ZnCdTe2 (P3m1): finding the biaxial strain in the (0001) plane that gives a chosen maximum zone-centre phonon frequency without LO shift

The task is to find the biaxial strain in the (0001) plane that gives ZnCdTe2 (P3m1) a maximum zone-centre phonon frequency without LO shift of 221.09 cm⁻¹, to within 1.00 cm⁻¹. The maximum zone-centre phonon frequency without LO shift is calculated with bond-order in LAMMPS 22 Jul 2025. Only the settings -3, -1.5, 0, +1.5 and +3 % can be computed.

A first calculation at -3 % gives 236.94 cm⁻¹. With the first run at the edge of the range and its value too high, one side of the range is closed. The next run is at -1.5 %. Its value is 230.24 cm⁻¹. The last two runs define a straight line. It meets the target at roughly +0.5 %, so the next run is at 0 %. The value is 225.39 cm⁻¹. A straight line through the last two runs reaches the target at about +1.3 %. The nearest available setting is +1.5 %, and it gives 221.46 cm⁻¹. This lies within the tolerance. The search ends here.